This section locates the biaxial strain in the (0001) plane at which the calculated volume per atom of ZrHfAl4C5 (R3m) equals 11.99 Å³, within 0.05 Å³. All runs use PET-OMat-S in UPET 0.3.1. No setting other than -2.4, -1.2, 0, +1.2 and +2.4 % can be sampled.

The search begins at +2.4 %, with a result of 12.47 Å³. The value obtained so far is too high. It is known that stretching a crystal usually gives it more volume, so the search moves to +1.2 % and obtains 12.24 Å³. A linear estimate from the last two points places the target near −0.1 %. We run the closest setting, 0 %, and obtain 12.02 Å³. With 12.02 Å³ at 0 %, the target is reached. In total, three runs were needed.

The runs, in the order carried out, are collected in the following table.

| strain (%) | volume per atom (Å³) |
|---|---|
| 2.4 | 12.47 |
| 1.2 | 12.24 |
| 0 | 12.02 |